The aim was to find the thickness of a film with (110) faces at which the surface energy of NbP (I4_1md) came to 2.143 J/m², within 0.002 J/m². The runs used PET-OMat-S in UPET. Only a fixed set of settings was available for the simulations: 3.5, 5.9, 8.2 and 10.6 Å.

A first calculation at 3.5 Å yielded 2.028 J/m².

An extreme setting opened the search and produced a value below the target. The next step therefore went the only way left, to 5.9 Å, where the result was 2.118 J/m².

Since the last step had not gone far enough, a run at 8.2 Å followed. It gave 2.139 J/m².

The change was in the right direction but too small, so 10.6 Å was tried next and gave 2.143 J/m².

That was close enough to 2.143 J/m², and the search ended after four runs.